At which biaxial strain in the (001) plane does the strain normal to the plane of ZrTaCo4Si4 (Cmmm) reach 0.5 %, within 0.1 %? We answer this with r2SCAN+SOC calculations in the unnamed code. Only the settings -1.6, -0.8, +0.8 and +1.6 % can be used.

The first run, at +1.6 %, gives -0.8 %.

The last result is too low, and a crystal that is stretched in a plane usually gets thinner across it. The next setting is -0.8 %. It yields 0.5 %.

The target is met within the tolerance, and the search is complete.